For 13 elemental crystals, the task is to find one whose Debye temperature equals 202.0 K within 20.0 K, by calculating the Debye temperature of single candidates in CP2K with rev-vdW-DF2.

Earlier calculations provide the volume per atom for every candidate, as shown below.

```
candidate     volume per atom (Å³)
Ge (diamond)                  24.1
Nb (bcc)                      18.0
Pd (fcc)                      15.1
Al (fcc)                      16.6
C (Ia-3)                       5.6
Ti (fcc)                      17.0
Tc (fcc)                      14.4
Ti (hcp)                      17.0
Mo (bcc)                      15.7
Si (diamond)                  20.3
Hf (fcc)                      22.2
Sn (diamond)                  37.2
Sr (C2/m)                     55.1
```

The choice of candidates is guided by earlier results for elemental crystals, in which a larger volume per atom mostly goes with a lower Debye temperature. Ti (fcc) was calculated first and yielded 354.5 K. To bring the value down, the search moved to a larger volume per atom: Si, with 20.3 Å³, gave 641.9 K. The result for Si moved away from the target, contrary to the rule of thumb, so the volume per atom is evidently not the only factor. The search continues. As the last result is too high, Ge, with a larger volume per atom (24.1 Å³), was calculated next and gave 326.9 K. Since the value was above the target, Sn was tried next, with a larger volume per atom of 37.2 Å³. The result was 189.9 K. This is within the tolerance of the target, so this crystal is the one sought, and the search was ended after four runs.